## How the in-plane stress of TiO2 (rutile) responds to biaxial strain in the (001) plane

The target is an in-plane stress of −14.6 GPa for TiO2 (rutile), with a tolerance of 1.0 GPa. The setting varied is the biaxial strain in the (001) plane. Each run uses Buckingham in LAMMPS 22 Jul 2025. Only the settings -3, -1.5, +1.5 and +3 % were available for the runs.

The first run, at +3 %, gives 12.1 GPa. The result so far is too high. It is known that more stretching needs more tensile stress. The next run therefore uses +1.5 %. It gives 6.4 GPa. A linear estimate from the last two points puts the target near −4.0 %. We run at −3 %, the closest setting available. The result is −15.2 GPa. The result falls within the tolerance. In total, the search took three runs.